The question was which of 10 crystals that contain chromium had a maximum zone-centre phonon frequency without LO shift of 496 cm⁻¹, within 10 cm⁻¹. I calculated the maximum zone-centre phonon frequency without LO shift for one candidate at a time with PET-OMat-S+D3(BJ) in UPET. Values of mean nearest-neighbour distance for all candidates were available from earlier calculations, as follows:

```
candidate          mean nearest-neighbour distance (Å)
K3Cr2AgO8 (P-3m1)                                 1.93
RbK3Cr2O8 (P-3m1)                                 1.95
CrMoSO5 (Pm)                                      1.72
LuCrO3 (Pnma)                                     2.03
K3Cr2CuO8 (P-3m1)                                 1.92
CrAsO4 (Cmcm)                                     1.76
CrSi2 (P6_422)                                    2.44
NbCrO4 (Cmcm)                                     1.89
K3LiCr2O8 (P-3m1)                                 1.92
CrSbO4 (Cmcm)                                     1.92
```

I relied on a trend seen in earlier results for crystals that contain chromium: a larger mean nearest-neighbour distance mostly came with a lower maximum zone-centre phonon frequency without LO shift.

1. I started with CrMoSO5, which gave 979 cm⁻¹.
2. Since the value was too high, I went for CrSi2, with a larger mean nearest-neighbour distance of 2.44 Å. It came out at 489 cm⁻¹.

With this crystal inside the tolerance, the search was complete after two runs.